I want the biaxial strain in the (010) plane at which Pt8Si7Ge (Pm) has a density of 12.406 g/cm³, to within 0.010 g/cm³. To find it, I run PET-OMat-S calculations in UPET. Only the following settings can be computed: -2.25, -1.5, -0.75 and 0 %.

A first run at -0.75 % yields 12.325 g/cm³. With the value too low, I use the fact that stretching a crystal usually lowers its density and pick -1.5 % next. This gives 12.400 g/cm³. This satisfies the tolerance, so no further run is needed.